## Setting the lattice parameter c of ScZnAlC2 (P-4m2) by adjusting the pressure

At which pressure does the lattice parameter c of ScZnAlC2 (P-4m2) reach 4.9028 Å, within 0.0040 Å? Calculations with PBEsol in GPAW 26.7.0 answer this. Calculations can only be carried out at the following settings: 0, 1.5, 3, 4.5 and 6 GPa.

At 0 GPa, the first calculation gives 4.9421 Å. It is known that pressure usually shortens the lattice parameters. Since the value so far is too high, this points the search toward 1.5 GPa, and that setting gives 4.9209 Å.

From a straight line through the two latest points, the target should be near 2.8 GPa. At 3 GPa, the nearest possible setting, we get 4.9009 Å. This meets the target of 4.9028 Å within the tolerance, and the search ends.